Which of 9 crystals of space group R-3m has a longitudinal speed of sound of 6.37 km/s, to within 0.10 km/s? We calculate the longitudinal speed of sound one candidate at a time with PBEsol in VASP 6.6.1.

The mean atomic mass is already known for every candidate and is listed below.

\begin{tabular}{lr}
\hline
candidate & mean atomic mass (u) \\
\hline
LiScS2 & 29 \\
BaZnC2O6 & 32 \\
KICl2 & 59 \\
BaZn & 101 \\
Ge2SeS & 64 \\
LiSbTe2 & 96 \\
SnPb4Se3S2 & 125 \\
Ni3O2 & 42 \\
HfNbB2 & 73 \\
\hline
\end{tabular}

The choice is guided by a trend seen in earlier results for crystals of space group R-3m: a higher mean atomic mass mostly means a lower longitudinal speed of sound.

Our first choice is Ni3O2, with a result of 4.47 km/s.

That falls short. A crystal with a lower mean atomic mass is next, namely LiScS2 at 29 u, giving 6.37 km/s.

This crystal is the one we were looking for.